The pressure at which MoAsBr (R3m) has the wanted mean nearest-neighbour distance

I looked for the pressure at which the mean nearest-neighbour distance of MoAsBr (R3m) hits 2.5376 Å (tolerance 0.0004 Å), using LDA in CP2K 2026.2. Runs are only available at 0, 0.5, 1 and 2 GPa.

First run at 0 GPa, result 2.5422 Å. Since pressure usually brings the atoms closer together and the value so far is too high, 0.5 GPa is the next setting to try. It gives 2.5398 Å. The last two runs, joined by a straight line, put the target near 0.96 GPa. The closest available, 1 GPa, gives 2.5376 Å. That meets the target of 2.5376 Å within the tolerance, so no further runs are needed.

Full list of runs, in the order in which they were done:

| pressure (GPa) | mean nearest-neighbour distance (Å) |
|---|---|
| 0 | 2.5422 |
| 0.5 | 2.5398 |
| 1 | 2.5376 |